Question: at what biaxial strain in the (0001) plane is the volume per atom of MoSi2C3 (P3m1) equal to 11.296 Å³, within 0.010 Å³? Method: PBEsol calculations with GPAW 26.7.0. Keep in mind that runs can be done at 0, +0.5, +1 and +1.5 % and nowhere in between.

The first run, at 0 %, gives 11.129 Å³. The current value is too low. Since stretching a crystal usually gives it more volume, we choose +1 %, and the result is 11.300 Å³. This meets the target within the tolerance, and the search ends. Between the runs, exactly 11.296 Å³ would lie at about +0.977 %, by interpolation.